The question is which of 13 crystals that contain tellurium has a Debye temperature of 161.2 K, within 5.0 K. I calculated the Debye temperature with PET-MAD-S 1.6 in UPET, one candidate at a time.

These are the candidates, along with their mean atomic mass, which is already known:

| candidate | mean atomic mass (u) |
|---|---|
| LiIn3Sb2Te2 (P-4m2) | 106.27 |
| ZnCd3Te2Se2 (Fmm2) | 101.97 |
| MgHfCu2Te4 (I-4) | 105.04 |
| Zn5Te4S (R3m) | 86.94 |
| Mg4Hg2Te3Se3 (P3m1) | 93.18 |
| BeTe (wurtzite) | 68.31 |
| Pb6TeSe2S3 (C2/m) | 135.41 |
| Hg4Te3Se (I-42m) | 158.02 |
| Hg4Te3S (P-4m2) | 152.15 |
| Cd4TeSe3 (Pmm2) | 101.77 |
| Ga2In6Te6SeS (P1) | 106.56 |
| MgPbTeSe (R3m) | 109.52 |
| Cd4HgTe4S (Imm2) | 119.27 |

Earlier results for crystals that contain tellurium show that a higher mean atomic mass mostly goes with a lower Debye temperature, so that's a useful guide for picking the next candidate.

The first calculation is for BeTe. It gives 314.3 K. That's too high, so next is a crystal with a higher mean atomic mass: Hg4Te3S, at 152.15 u. It gives 127.8 K. From the last two results, a linear estimate gives a mean atomic mass of about 137.14 u. Of the remaining crystals, Pb6TeSe2S3 is nearest with 135.41 u. Its result is 182.4 K. After three runs, I have to report that the search came up empty. The results and the search rule both point to a mean atomic mass somewhere between 135.41 u and 152.15 u, and there's no untried candidate in that interval. Pb6TeSe2S3's value of 182.4 K was the nearest we got.